**Tuning the mean nearest-neighbour distance of BaVSO2 (Pmm2) by strain along [010] under uniaxial stress**

The question here concerns BaVSO2 (Pmm2): for what strain along [010] under uniaxial stress is its mean nearest-neighbour distance equal to 2.1245 Å, within 0.0006 Å? I address it with PBEsol, as implemented in VASP 6.6.1. The available data are limited to the settings 0, +0.75, +1.5 and +2.25 %.

At 0 %, the starting point, the result is 2.1231 Å. The search has so far produced a value that is too low. As stretching a crystal usually moves its atoms apart, the setting to try next is +1.5 %. Its result is 2.1291 Å. The target thus lies between the results at 0 % and +1.5 %, so I tried +0.75 %, which lies between them. It gives 2.1262 Å. I have to conclude that none of the available settings is within the tolerance. The results for the neighbours 0 % and +0.75 % bracket the target of 2.1245 Å. Of these, 0 % comes closest, giving 2.1231 Å. A straight line through the two results would meet the target at roughly +0.34 %.

I summarise the runs of this section in the table below, keeping the order in which they were done.

| strain (%) | mean nearest-neighbour distance (Å) |
|---|---|
| 0 | 2.1231 |
| 1.5 | 2.1291 |
| 0.75 | 2.1262 |